# A search over films that contain oxygen for a target electron affinity

Here is the question. Which of these 13 films that contain oxygen has an electron affinity of 1.795 eV, within 0.200 eV? We calculate the electron affinity one candidate at a time, with HSE06 in VASP. One point on the geometry. The structures come from an earlier relaxation with PBEsol.

First, the known values. Earlier calculations give each candidate's band gap, as listed here.

| candidate | crystal structure | film | band gap (eV) |
|---|---|---|---|
| Ti3S2O4(001) | – | 7 Å, S at the surface | 2.057 |
| ZnWO4(001) | – | 7 Å, O at the surface | 3.448 |
| Sc2AlCu3O6(11-20) | – | 10 Å, Al at the surface | 3.610 |
| SnSiO4(010) | – | 9 Å, O at the surface | 3.761 |
| WO3(11-20) | P6/mmm | 12.3 Å | 1.660 |
| SiGeN2O(001) | P2_1 | 19.2 Å | 4.282 |
| NiWO4(001) | P2/c | 4.9 Å | 3.793 |
| LaYSc2O6(010) | Cm | 3.5 Å | 4.238 |
| GeSnO4(001) | P2_1/c | 10.2 Å | 2.582 |
| ZrTiO4(001) | P2/c | 10.2 Å | 3.881 |
| HfTiO4(100) | C2 | 9.7 Å | 4.685 |
| Si2N2O(010) | Cmc2_1 | 8.3 Å | 4.468 |
| CsSO2F(010) | Pnma | 12.6 Å | 5.859 |

Earlier results give us a hint for films that contain oxygen. Those with a larger band gap mostly have a smaller electron affinity. We let this guide the choice. First up is Sc2AlCu3O6(11-20), which gives 2.376 eV. The value is above the target. Next comes a crystal with a larger band gap: ZrTiO4(001), at 3.881 eV. Its result is 3.218 eV. With ZrTiO4(001), we got further from the target. The rule of thumb did not hold here. The band gap clearly is not the whole story. With the last result too high, HfTiO4(100) follows (band gap 4.685 eV, which is larger), and it gives 4.033 eV. The rule of thumb fails for HfTiO4(100). Its result is further from the target. The band gap is only part of the picture. With the result above the target, we chose CsSO2F(010), which had a larger band gap at 5.859 eV, and got 1.630 eV. That is close enough to the target. This crystal is the one, and it took four runs to find.